Which of 10 crystals of space group P2/m that contain germanium has a volume per atom of 15.7 Å³, within 0.3 Å³? The volume per atom is calculated for one candidate at a time, with PBEsol in the unnamed plane-wave code. The mean atomic mass of each candidate is already known and is listed below.

```
candidate     mean atomic mass (u)
Si3GeO8                       23.7
Si2GeSnO8                     31.3
Ti8Si5Ge3                     46.3
GeSn3O8                       46.4
Ti4Si3Ge                      43.5
La2Mn3Ir3Ge4                 109.2
Ti2SiGe                       49.1
Hf4Si3Ge                     108.9
CrMoGe2S2                     59.6
SiGeSn2O8                     38.8
```

Earlier results for crystals of space group P2/m that contain germanium show that those with a higher mean atomic mass mostly have a larger volume per atom. This was used to guide the choice of candidates.

The calculation for the first candidate, CrMoGe2S2, yields 17.1 Å³. A crystal with a lower mean atomic mass is required, as the last value is too high. Ti4Si3Ge, whose mean atomic mass is 43.5 u, yields 14.5 Å³. The straight line through the two latest results indicates a mean atomic mass of about 50.9 u. Among those left, Ti2SiGe, at 49.1 u, is nearest. It yields 14.8 Å³. For the mean atomic mass, the data obtained so far and the rule guiding the search place the wanted crystal between 49.1 u and 59.6 u. No untried candidate is found in this range, and the search is therefore closed without a match. Across three runs, the result nearest to 15.7 Å³ was recorded for Ti2SiGe, at 14.8 Å³.